### Search over shear strain between [1-100] and [11-20] for a target minimum direct gap in MgCd3Se3S (R3m)

This record follows a search for the shear strain between [1-100] and [11-20] that brings the minimum direct gap of MgCd3Se3S (R3m) to 0.70 eV, within 0.01 eV. All runs used PBEsol in VASP 6.6.1. Keep in mind that runs exist for 0, +1.8, +3.6 and +5.4 % only.

A first calculation at 0 % yields 0.83 eV.

The first run was made at an extreme setting, and the result was above the target. Only one side of the range is left to try. With +3.6 % the value is 0.75 eV.

A straight line through the two latest points meets the target at roughly +5.9 %, so the next run is at the nearest available setting, +5.4 %. It yields 0.70 eV.

That is close enough to the target of 0.70 eV, and the search ends after three runs.